Exercise: which of 9 crystals that contain selenium has a density of 7.98 g/cm³, within 0.10 g/cm³? The density is calculated with r2SCAN in VASP, one candidate at a time. For every candidate we already know the mean atomic mass. The table gives it.

<table>
<tr><th>candidate</th><th>structure</th><th>mean atomic mass (u)</th></tr>
<tr><td>LiAsSe2</td><td>R3m</td><td>59.95</td></tr>
<tr><td>Cd2TeSe</td><td>F-43m</td><td>107.85</td></tr>
<tr><td>Mg3Zn3SeS5</td><td>P3m1</td><td>42.36</td></tr>
<tr><td>ZnHg4Te4Se</td><td>I-4</td><td>145.71</td></tr>
<tr><td>NaBiTeSe</td><td>P3m1</td><td>109.64</td></tr>
<tr><td>Pb4TeSe3</td><td>Cmmm</td><td>149.16</td></tr>
<tr><td>Ge3Sn2Te4Se</td><td>R3m</td><td>104.47</td></tr>
<tr><td>ZnCd4SeS4</td><td>Cm</td><td>72.22</td></tr>
<tr><td>Y4As2Se3</td><td>P-6m2</td><td>82.49</td></tr>
</table>

To choose, we look at earlier results for crystals that contain selenium. There, a higher density mostly goes with a higher mean atomic mass. We start with Mg3Zn3SeS5. The result is 3.26 g/cm³. Too low. We move to a higher mean atomic mass and choose ZnHg4Te4Se (145.71 u). This gives 7.37 g/cm³. The result lies below the target. So we turn to Pb4TeSe3, which has a higher mean atomic mass of 149.16 u. Its value is 8.04 g/cm³. This crystal is the one we were looking for.